For TiRu (CsCl type), the thickness of a film with (110) faces is sought at which the density of states near the Fermi level equals 0.769 states/eV per atom within a tolerance of 0.004 states/eV per atom. The calculations use PBEsol in FLEUR MaX-R8.1. All calculations use structures relaxed beforehand with PBE. At settings other than 4.4, 6.5, 8.7 and 10.9 Å, no runs could be done.

The search begins at 4.4 Å, where the result is 0.783 states/eV per atom.

The first run was made at one end of the available range of settings, and its value was too high. Only settings on one side therefore remain, and the next run, at 6.5 Å, gives 0.770 states/eV per atom.

With this value the tolerance is met, and the search is complete.